Screening crystals of the CdI2 type by minimum optical phonon frequency

Among 9 crystals of the CdI2 type, find one with a minimum optical phonon frequency of 107 cm⁻¹ to within 5 cm⁻¹. Each candidate needs its own PBEsol calculation in GPAW. Below is the mean nearest-neighbour distance for each candidate. These values come from earlier calculations.

| candidate | mean nearest-neighbour distance (Å) |
|---|---|
| BaGe2 | 2.83 |
| Cr2C | 1.94 |
| MgSi2 | 2.52 |
| V2B | 2.09 |
| LiSi2 | 2.49 |
| CaSi2 | 2.59 |
| Ta2B | 2.24 |
| Al2In | 2.90 |
| HfTe2 | 2.86 |

Earlier work on crystals of the CdI2 type helps here. In those crystals, the minimum optical phonon frequency mostly falls as the mean nearest-neighbour distance rises. So we pick candidates accordingly.

The first candidate is LiSi2. Its minimum optical phonon frequency comes out at 200 cm⁻¹.

The result is above the target. We move to HfTe2, with a larger mean nearest-neighbour distance of 2.86 Å. Its result is 104 cm⁻¹.

This crystal meets the target of 107 cm⁻¹. The search is complete.